This workflow looks for the pressure that brings the volume per atom of BaCaTiNbO6 (P4mm) to 11.808 Å³, with a tolerance of 0.050 Å³. The calculations use PET-MAD-S 1.6 in UPET 0.3.1. The set of settings for which runs can be carried out is fixed to 0, 5, 10 and 15 GPa.

The starting point is 5 GPa, and the result there is 12.375 Å³. The next setting follows from the fact that pressure lowers the volume per atom. Since the value so far is too high, the run is made at 15 GPa, and the result is 11.813 Å³. This result is within the tolerance, so the search ends here.